We search 9 crystals that contain zinc for one with a band gap of 1.699 eV, within 0.070 eV. Each candidate is calculated separately with SCAN in VASP 6.6.1. The relaxed structures come from PBE. Each candidate's mean atomic mass is given here:

```
candidate          mean atomic mass (u)
ZnSiBi2 (R3m)                       128
ZnPbH4 (P4/mmm)                      46
ZnHg2Te2S (P3m1)                    126
MgZnO2 (Pmmn)                        30
Mg6ZnSnSe8 (C2/m)                    60
Mg2ZnCdO4 (P3m1)                     36
Zn3AlInO6 (R3m)                      39
MgZn2O3 (Cm)                         34
CdZnS2 (P3m1)                        60
```

Earlier results for crystals that contain zinc show that a higher mean atomic mass mostly goes with a smaller band gap. This guides the choice.

First candidate: Mg6ZnSnSe8, with 0.584 eV. Since the result is too low, the next candidate has a lower mean atomic mass: MgZnO2, at 30 u, giving 2.460 eV. The linear estimate is a mean atomic mass of about 42 u. The closest remaining candidate is Zn3AlInO6, at 39 u, which gives 1.655 eV. The result meets the target of 1.699 eV, so this is our crystal.